Screening crystals that contain carbon for a given effective electron mass

Using r2SCAN in VASP 6.6.1, the effective electron mass is calculated for candidates from a set of 11 crystals that contain carbon, one after another, until one reaches 0.57 mₑ within 0.06 mₑ. The table below lists the band gap of each candidate, taken from earlier calculations.

| candidate | structure | band gap (eV) |
|---|---|---|
| CaCdC2O6 | P2_1/c | 4.4 |
| Rb2CO3 | P6_3/mcm | 4.5 |
| CdCN2 | R-3m | 2.8 |
| Li2MgC2O6 | R-3 | 5.2 |
| CaCO3 | Pnma | 5.4 |
| CsCN | Amm2 | 4.7 |
| LaCBrN2 | P2_1/m | 3.7 |
| LiInC | half-Heusler | 0.3 |
| SiC2N4 | Pn-3m | 4.8 |
| Si3CO8 | C2/m | 3.5 |
| GeP2H5CI3 | Amm2 | 1.1 |

In earlier results for crystals that contain carbon, those with a larger band gap mostly had a larger effective electron mass. The search relies on this trend when choosing candidates.

1. The search begins with Si3CO8, and the calculation gives 0.75 mₑ.
2. Because the last result is too high, the search moves to a crystal with a smaller band gap, namely CdCN2 (2.8 eV). The result is 0.67 mₑ.
3. Since the result is above the target, a crystal with a smaller band gap is chosen next. This is GeP2H5CI3, whose band gap is 1.1 eV, and its result is 0.40 mₑ.

The interval from 1.1 eV to 2.8 eV is where, according to the results and the guiding rule, the band gap of the wanted crystal should lie. None of the candidates not yet computed falls inside it, and the search therefore ended without a result. Its closest approach was CdCN2, at 0.67 mₑ.